### Matching a target mean nearest-neighbour distance within crystals of space group Pnma

The search covers 8 crystals of space group Pnma. The goal is a mean nearest-neighbour distance of 1.602 Å within 0.040 Å, calculated for each candidate in turn with SevenNet-l3i5 in SevenNet 0.13.0.

The table below lists the mean atomic mass of every candidate, which is already known.

| candidate | mean atomic mass (u) |
|---|---|
| VSO5 | 23.3 |
| Na2Te | 57.9 |
| In2SnO5 | 53.5 |
| ZrPtSi | 104.8 |
| BaCO3 | 39.5 |
| ZnSnO3 | 46.4 |
| DyCoSi | 83.2 |
| LaTiO3 | 47.0 |

The choice follows a trend from earlier results for crystals of space group Pnma. Where the mean atomic mass is higher, the mean nearest-neighbour distance is mostly larger as well.

VSO5 comes first, with a mean nearest-neighbour distance of 1.561 Å. The value is too low. Next is BaCO3, whose mean atomic mass of 39.5 u is higher, and the result is 1.574 Å. The value is close enough to 1.602 Å, so this crystal is the answer.